## Searching for a wanted elastic constant C11 across crystals of three elements

Here we search among 14 crystals of three elements for an elastic constant C11 of 139.8 GPa. A result within 10.0 GPa counts as a match. We calculate the candidates one after another with PET-OMat-S in UPET.

The following table gives one value per candidate: its mean nearest-neighbour distance, as found in earlier calculations.

```json
[
  {"candidate": "Mn2TeS (R3m)", "mean nearest-neighbour distance (Å)": 2.499},
  {"candidate": "Ni3PtGe4 (R3)", "mean nearest-neighbour distance (Å)": 2.515},
  {"candidate": "AlAuTe2 (P3m1)", "mean nearest-neighbour distance (Å)": 2.676},
  {"candidate": "TiPbN2 (R-3m)", "mean nearest-neighbour distance (Å)": 2.266},
  {"candidate": "Cr2TeSe (P-3m1)", "mean nearest-neighbour distance (Å)": 2.758},
  {"candidate": "CuAgN (P6_3/mmc)", "mean nearest-neighbour distance (Å)": 2.206},
  {"candidate": "BeCd2Te3 (P3m1)", "mean nearest-neighbour distance (Å)": 2.659},
  {"candidate": "Cd3Cu7Ag2 (P-4m2)", "mean nearest-neighbour distance (Å)": 2.713},
  {"candidate": "Fe2TeSe (P-3m1)", "mean nearest-neighbour distance (Å)": 2.540},
  {"candidate": "LiScC2 (P4/nmm)", "mean nearest-neighbour distance (Å)": 1.766},
  {"candidate": "Ta3AlNi8 (R3m)", "mean nearest-neighbour distance (Å)": 2.500},
  {"candidate": "Al2Ni3Cu3 (P-4m2)", "mean nearest-neighbour distance (Å)": 2.506},
  {"candidate": "TaMo3N4 (R-3m)", "mean nearest-neighbour distance (Å)": 2.174},
  {"candidate": "SiGe2Pb3 (P3m1)", "mean nearest-neighbour distance (Å)": 2.755}
]
```

When we choose among the candidates, a pattern from earlier results helps. In crystals of three elements, those with a larger mean nearest-neighbour distance mostly have a lower elastic constant C11.

First we take Ta3AlNi8, for which the elastic constant C11 is 336.1 GPa. To bring the value down, a crystal with a larger mean nearest-neighbour distance is needed. Cr2TeSe, with a mean nearest-neighbour distance of 2.758 Å, gives 89.2 GPa. A linear estimate from the last two results suggests a mean nearest-neighbour distance of about 2.705 Å. Among the crystals still left, Cd3Cu7Ag2 is nearest, at 2.713 Å. Its result is 118.2 GPa. Since the value is too low, a crystal with a smaller mean nearest-neighbour distance is chosen next. This is BeCd2Te3, with 2.659 Å, and it gives 57.5 GPa. Here the rule of thumb fails: BeCd2Te3 takes us away from the target. The mean nearest-neighbour distance is a useful guide, but not the only thing that counts. We go on to the next step. Since the value is too low, a crystal with a smaller mean nearest-neighbour distance is chosen next. This is Al2Ni3Cu3, with 2.506 Å, and it gives 214.9 GPa. If we draw a straight line through the last two results, it reaches the target at a mean nearest-neighbour distance of roughly 2.579 Å. The closest remaining candidate is Fe2TeSe (2.540 Å), which gives 132.3 GPa. This lies close enough to 139.8 GPa, so the search ends with this crystal after six runs.